### Finding the biaxial strain in the (001) plane that gives Al2Ga2SiO8 (C2/m) a chosen density

Calculations with PBE, run in VASP, can tell us at which biaxial strain in the (001) plane the density of Al2Ga2SiO8 (C2/m) comes to 4.474 g/cm³, within a tolerance of 0.010 g/cm³. Only the following settings can be computed: -1.6, -0.8, 0, +0.8 and +1.6 %.

Starting at 0 %, the calculation returns 4.370 g/cm³. It is known that stretching a crystal usually lowers its density. Because the result obtained so far is too low, the next run uses −0.8 %, and it yields 4.420 g/cm³. Drawing a straight line through the two most recent results points to about −1.66 %. We take the closest setting, −1.6 %, and get 4.469 g/cm³. This result is within the tolerance, which brings the search to an end.